### Selecting from crystals that contain tellurium by density

Which of 14 crystals that contain tellurium has a density of 7.8 g/cm³, within 0.2 g/cm³? We answer this one candidate at a time. Each calculation uses PBEsol in VASP 6.6.1.

The table below lists the known mean atomic mass of each candidate.

```
candidate      structure  mean atomic mass (u)
Cd4TeS3             Pmm2                  84.2
ZnHg3Te2SeS           Cm                 129.2
CrTeO6              P4mm                  34.4
Mg2TeS            P6_3mc                  52.1
CaAlInTe2S2           C2                  71.6
TaTe2               Pa-3                 145.4
Ge4Te3S               Pm                  88.2
Cd3SnTe4          P4/mmm                 120.8
SnPbTeSe          P2_1/m                 133.1
MoTe2               Pa-3                 117.0
Na2NbAg4BiTe8       Amm2                 112.5
Hg4TeSeS2           P3m1                 134.1
Sn2Sb2Te3Se2          Cm                 113.5
MgScTe2I            P2/m                  90.3
```

The choice rests on earlier results for crystals that contain tellurium. There, a higher mean atomic mass mostly comes with a higher density.

We start with Na2NbAg4BiTe8. The result is 5.5 g/cm³. The value is too low. We choose TaTe2, whose mean atomic mass is higher, at 145.4 u. It returns 9.3 g/cm³. The linear estimate from the last two results is a mean atomic mass of about 132.4 u. The closest remaining candidate is SnPbTeSe, with 133.1 u. Its result is 7.5 g/cm³. Draw a straight line through the last two points. It meets the target near a mean atomic mass of 135.2 u. Hg4TeSeS2 is closest, at 134.1 u, and yields 7.8 g/cm³. This matches the target of 7.8 g/cm³. The crystal sought is found after four runs.